The question was at which strain along [0001] under uniaxial stress the mean nearest-neighbour distance of GaIn2AsN2 (P3m1) comes to 2.172 Å, within 0.001 Å. I answered it by calculations with PET-OMAD-S in UPET. As it stands, we can compute results at -2, -1, 0, +1 and +2 % and at no other settings.

A first run at 0 % gave a value of 2.178 Å. With the result too high, I relied on the fact that stretching a crystal usually moves its atoms apart. That points towards -1 %, which gave 2.174 Å. Since the last step helped but did not go far enough, I continued to -2 %, which gave 2.169 Å. I was not able to find a setting that reaches the target. The results for -2 % and -1 %, which are adjacent among the available settings, bracket 2.172 Å without either being within the tolerance. The closest result is that of -1 %, 2.174 Å. On a straight line between the two, the target would be reached at about -1.4 %.